Using rSCAN in GPAW 26.7.0, we look for the pressure that brings the volume per atom of YSe (rock salt) to 22.981 Å³, within 0.060 Å³. We restrict the search to 0, 1.5, 3 and 4.5 GPa, since these are the only settings at which a run is possible.

A first calculation at 0 GPa gives 23.766 Å³. The value so far is too high. Since pressure lowers the volume per atom, we move to 1.5 GPa, which gives 23.360 Å³. If we draw a straight line through the last two results, it hits the target near 2.9 GPa. At 3 GPa, the nearest setting, we obtain 22.990 Å³. The result matches 22.981 Å³ within the tolerance, which ends the search.